Finding the strain along [001] under uniaxial stress that gives SiO2 (C2/c) a target band gap

The goal is a band gap of 7.46 eV, within 0.01 eV, for SiO2 (C2/c), and the setting we vary is the strain along [001] under uniaxial stress. All runs use HSE06@PBE in GPAW. The geometries were taken from an earlier relaxation with PBEsol. Because runs can only be done at -1.6, -0.8, 0, +0.8 and +1.6 %, the question has to be settled at one of these settings.

At 0 %, the first calculation yields 7.51 eV. Because the result is too high and the trend is not yet known, a second calculation follows at -0.8 %, with 7.53 eV.

From a straight line through the previous two points, the target should lie at roughly +2.00 %. Running at the nearest setting, +1.6 %, gives 7.40 eV. Fitting a straight line through the two most recent results gives about +0.49 %, and the nearest setting, +0.8 %, yields 7.46 eV. The result is within the tolerance, which completes the search after four runs.